Searching films with (11-20) faces for a chosen surface energy

We look for a crystal among 11 films with (11-20) faces with a surface energy of 1.183 J/m². A deviation of up to 0.040 J/m² is accepted. Each candidate is calculated separately with VASP 6.6.1 at the PBE level.

Earlier calculations cover the mean nearest-neighbour distance of each candidate. The values are collected in this table.

```
candidate          crystal structure    film  mean nearest-neighbour distance (Å)
VB2(11-20)                    P6/mmm   6.0 Å                               1.8950
TlBi2(11-20)                  P6/mmm   8.6 Å                               3.2963
GeTe(11-20)                      R3m  16.9 Å                               2.8058
CdTe(11-20)                 wurtzite  11.7 Å                               2.8234
Al5In2(11-20)                   R-3m   4.6 Å                               2.8705
Sn2Pb3SeS4(11-20)                R3m   4.2 Å                               2.6889
GaBSb2(11-20)                    R3m   6.1 Å                               2.2597
Al2CO(11-20)                   P-6m2  10.4 Å                               1.9505
ZnSiN2(11-20)                   P3m1   7.7 Å                               1.7750
NiPdGe(11-20)                   P3m1   4.1 Å                               2.4482
MnFeTe2(11-20)                 P-3m1   6.2 Å                               2.5783
```

The choice is guided by earlier results for films with (11-20) faces. They show that a larger mean nearest-neighbour distance mostly comes with a lower surface energy.

The search begins with VB2(11-20), which gives 3.173 J/m².

Since the value is too high, we look for a larger mean nearest-neighbour distance. Al5In2(11-20) has 2.8705 Å. It gives 0.605 J/m².

A linear estimate from the last two points suggests a mean nearest-neighbour distance near 2.6509 Å. The closest remaining crystal is Sn2Pb3SeS4(11-20), at 2.6889 Å. The result is 0.131 J/m².

With Sn2Pb3SeS4(11-20), the value moved away from the target. This shows that the mean nearest-neighbour distance is only a rough guide. Since the value is too low, we look for a smaller mean nearest-neighbour distance. GaBSb2(11-20) has 2.2597 Å. It gives 0.347 J/m².

Since the value is too low, we look for a smaller mean nearest-neighbour distance. Al2CO(11-20) has 1.9505 Å. It gives 1.169 J/m².

The result is close enough to the target. So this crystal is the one we wanted.